For MgO (rock salt), the biaxial strain in the (001) plane is sought at which the minimum direct gap comes to 5.483 eV, with a tolerance of 0.020 eV. The runs are r2SCAN calculations performed in VASP. Only the settings -1.6, -0.8, 0, +0.8 and +1.6 % are accessible to the calculations.

The search begins at 0 %, where the value is 5.729 eV.

The first result lies above the target, but the direction in which to proceed cannot be inferred from one run. At +1.6 %, the value is 5.477 eV.

With this result inside the tolerance, the search ends.